Which pressure gives Hf2TiVN4 (P4mm) a density of 10.39 g/cm³, to within 0.02 g/cm³? Runs with CHGNet 0.3.0 in the chgnet package settle the question. For this task, you pick your runs from 0, 2, 4 and 8 GPa and from nothing else.

You start at 2 GPa and obtain 10.13 g/cm³. The current value is too low. From physics we know that pressure raises the density, so 4 GPa is the sensible next choice. It yields 10.21 g/cm³. A straight line through the last two runs reaches the target at about 8.5 GPa. The nearest available setting is 8 GPa, which gives 10.40 g/cm³. This lies within the tolerance, so the search stops.